The task is to find, among 11 single layers, one with an electron affinity of 4.5 eV to within 0.1 eV. I run WC in Quantum ESPRESSO for one candidate after another.

From earlier calculations I already have the mean nearest-neighbour distance for every candidate:

```
candidate  mean nearest-neighbour distance (Å)
GeO                                       2.08
InI3                                      2.92
ZrSeS                                     2.59
TiPbI3Cl3                                 2.58
AlN                                       1.80
ZrHfTiSe6                                 2.58
GeS                                       2.38
GaSe                                      2.45
ZnCl2                                     2.45
Al2SeS                                    2.38
MoTe2                                     2.71
```

Earlier results for single layers show that those with a larger mean nearest-neighbour distance mostly have a larger electron affinity. I use this to choose the next candidate.

For Al2SeS, the first candidate, the electron affinity comes out as 4.1 eV.

Below the target. A crystal with a larger mean nearest-neighbour distance comes next, GaSe with 2.45 Å, giving 3.8 eV.

With GaSe the result went the wrong way, which shows that the mean nearest-neighbour distance is not the only factor. I carry on. As that fell short of the target, MoTe2 followed, a crystal with a larger mean nearest-neighbour distance (2.71 Å), and it gave 3.8 eV.

Since this falls short, the next candidate should have a larger mean nearest-neighbour distance. I choose InI3, at 2.92 Å, and get 4.5 eV.

With this crystal the search is complete after four runs.